We search 10 crystals of space group C2/m for a minimum direct gap of 4.1 eV, within 0.2 eV. One candidate is calculated at a time, with HSE06 in VASP. The structures used here come from an earlier relaxation with r2SCAN. Each candidate's mean atomic mass is already known. It is listed below.

```
candidate   mean atomic mass (u)
Ba2LaTaO6                  69.05
Na3In2CoO6                 37.79
ZrHf2GeO8                  54.07
Si3GeO8                    23.74
TaGaO4                     52.44
Ge6Te2Se3S                 80.00
LaMg2TaO6                  46.45
VGaO4                      30.78
Pb5Se3S2                  133.70
NbGaO4                     37.77
```

The choice follows a trend seen in earlier results for crystals of space group C2/m. When the mean atomic mass is higher, the minimum direct gap is mostly smaller.

1. First we calculate Ge6Te2Se3S. The minimum direct gap is 0.3 eV.
2. Below the target, so we move to a lower mean atomic mass. Si3GeO8 has 23.74 u and gives 6.1 eV.
3. By a straight line through the last two points, the target lies at a mean atomic mass near 43.14 u. We pick LaMg2TaO6, with 46.45 u. It gives 4.7 eV.
4. A linear estimate from the last two results gives a mean atomic mass of about 56.18 u. The closest remaining candidate is ZrHf2GeO8, at 54.07 u. The result is 4.1 eV.

This is the one that was looked for. The search stops after four runs.